The task is to determine the biaxial strain in the plane normal to [001] that brings the pressure of GaAs (zinc blende) to 1.97 GPa, allowing a deviation of 0.20 GPa. Each run is a PBEsol calculation in the unnamed plane-wave code. Consider only -2.5, -2, -1, -0.5, +0.5, +1, +2, +2.5 and +3 %, since runs at any other setting are not possible here.

We begin at +0.5 % and obtain -0.37 GPa. The current result is too low. It is known that stretching a crystal lowers the pressure in it. The search therefore moves to -0.5 %, which gives 0.39 GPa. A linear estimate based on the last two runs gives about -2.58 %. At -2.5 %, the nearest available setting, the result is 2.10 GPa. This meets the target of 1.97 GPa within the tolerance. The search ends after three runs.

The complete sequence of runs is summarized below.

| strain (%) | pressure (GPa) |
|---|---|
| 0.5 | -0.37 |
| -0.5 | 0.39 |
| -2.5 | 2.10 |